Tuning the density of Ba2HfTiO6 (P4/mmm) by biaxial strain in the (100) plane

This memo reports a search for the biaxial strain in the (100) plane at which Ba2HfTiO6 (P4/mmm) has a density of 7.791 g/cm³, to within 0.020 g/cm³. All runs use PBEsol in Quantum ESPRESSO. Runs are available only at -4.5, -3, -1.5 and 0 %.

Starting at 0 % yields 7.322 g/cm³. The value so far is too low. Since stretching a crystal usually lowers its density, the next run moves to −1.5 %, which gives 7.479 g/cm³. Drawing a straight line through the last two results puts the target near −4.5 %. At −4.5 %, the nearest setting available, the result is 7.799 g/cm³. This lies within tolerance of the target of 7.791 g/cm³, and the search ends after three runs.